# Finding the right biaxial strain in the (0001) plane for a chosen in-plane stress in ZrSiC2 (P3m1)

The question here is which biaxial strain in the (0001) plane brings the in-plane stress of ZrSiC2 (P3m1) to 4.33 GPa, within 0.40 GPa. We answer it with r2SCAN calculations in VASP 6.6.1. Runs are possible at -1.5, -0.75, +0.75 and +1.5 %, and at no other settings.

We start at -1.5 % and get -4.65 GPa. The value so far is too low. Since more stretching needs more tensile stress, the next setting to try is -0.75 %, which gives -2.24 GPa. Drawing a straight line through the last two results puts the target near +1.29 %. We take +1.5 %, the closest setting on offer, and get 4.12 GPa. With this result inside the tolerance, the search is complete after three runs.